### The effective electron mass of crystals of three elements: a screening study

To identify which of 11 crystals of three elements has an effective electron mass of 0.087 mₑ, within 0.020 mₑ, candidates are calculated singly with PBEsol+D3(BJ) in GPAW 26.7.0. Prior to these calculations, the structures were relaxed with PBE.

Values of minimum direct gap for all candidates are available from previous calculations:

<table>
<tr><th>candidate</th><th>structure</th><th>minimum direct gap (eV)</th></tr>
<tr><td>Ga5InP6</td><td>Cm</td><td>1.0</td></tr>
<tr><td>Na2ZnO2</td><td>Ibam</td><td>1.4</td></tr>
<tr><td>SrMg2P2</td><td>P-3m1</td><td>2.1</td></tr>
<tr><td>Al2SbAs</td><td>R3m</td><td>0.3</td></tr>
<tr><td>SrMg2Sb2</td><td>P-3m1</td><td>1.5</td></tr>
<tr><td>Cs2HF</td><td>R-3m</td><td>3.3</td></tr>
<tr><td>AlGa5N6</td><td>Cm</td><td>2.1</td></tr>
<tr><td>Ba2ZnS3</td><td>P-6</td><td>1.5</td></tr>
<tr><td>SrMgCl4</td><td>Cmc2_1</td><td>4.7</td></tr>
<tr><td>Al3SbAs2</td><td>Cm</td><td>0.6</td></tr>
<tr><td>Na2ZnS2</td><td>Ibam</td><td>2.3</td></tr>
</table>

As a guide, earlier data on crystals of three elements show that the effective electron mass is mostly larger for those whose minimum direct gap is larger.

For Na2ZnS2, the first candidate, the effective electron mass comes out as 0.240 mₑ. With the result too high, the search turns to a smaller minimum direct gap. Ga5InP6, with 1.0 eV, gives 0.128 mₑ. A straight line through the last two results puts the target at a minimum direct gap of about 0.5 eV. Of the remaining candidates, Al3SbAs2 comes nearest (0.6 eV) and gives 0.090 mₑ. The target of 0.087 mₑ is met by Al3SbAs2, at 0.090 mₑ. The search took three runs.